**Search over pressure for a target lattice parameter a of MgPbS2 (R3m)**

At which pressure does the lattice parameter a of MgPbS2 (R3m) reach 3.83 Å, within 0.01 Å? LDA calculations in VASP are used to find out. Only 0, 2, 4, 6 and 8 GPa can be used as settings for the runs.

At 8 GPa, the first calculation yields 3.78 Å. The current value is too low. It is known that pressure usually shortens the lattice parameters. Accordingly, 6 GPa comes next and yields 3.83 Å. The tolerance is met, and the search concludes.